Here the question is which crystal among 9 crystals of the Cu3Au type reaches a Fermi velocity of 5.32 ×10⁵ m/s, within 0.20 ×10⁵ m/s. We calculate the Fermi velocity candidate by candidate with LDA in Quantum ESPRESSO 7.5. For every candidate the mean nearest-neighbour distance is known from earlier calculations, and the table below summarises these values.

```
candidate  mean nearest-neighbour distance (Å)
Co3Ni                                    2.421
ZrIr3                                    2.765
LiPt3                                    2.685
ScAl3                                    2.849
VPd3                                     2.692
Ni3Sn                                    2.573
Ni3Ge                                    2.466
Ni3Si                                    2.424
LiAl3                                    2.801
```

We can guide the search with a trend seen in earlier results for crystals of the Cu3Au type: where the mean nearest-neighbour distance is larger, the Fermi velocity is mostly higher as well. The first candidate is Co3Ni, and the calculation gives 2.96 ×10⁵ m/s. Since we are below the target, the next candidate should have a larger mean nearest-neighbour distance. We choose Ni3Sn, whose mean nearest-neighbour distance is 2.573 Å, and get 1.58 ×10⁵ m/s. The rule of thumb fails for Ni3Sn, whose result lies further from the target than before. The mean nearest-neighbour distance alone does not settle the matter, and we carry on. Since we are below the target, the next candidate should have a larger mean nearest-neighbour distance. We choose ZrIr3, whose mean nearest-neighbour distance is 2.765 Å, and get 5.35 ×10⁵ m/s. This is the crystal we wanted, found after three runs.